For Zn2TeS (P3m1), a minimum direct gap of 1.28 eV is wanted, within 0.01 eV. The shear strain between [1-100] and [11-20] that gives it is found from HSE06 calculations in VASP 6.6.1. For the structures, an earlier relaxation with PBE was used. Available settings: 0, +1.12, +2.25 and +3.38 %. No other settings can be run.

At 0 %, a first value of 1.32 eV is obtained. Too high a value was returned by the first run. That run had been made at an extreme setting. For this reason the remaining candidates all lie on one side, and +2.25 % is taken next. The result is 1.24 eV. The last two runs are joined by a straight line. It meets the target at about +1.1 %. At +1.12 %, the nearest setting, 1.28 eV is found. The result is close enough to 1.28 eV, and the search is complete.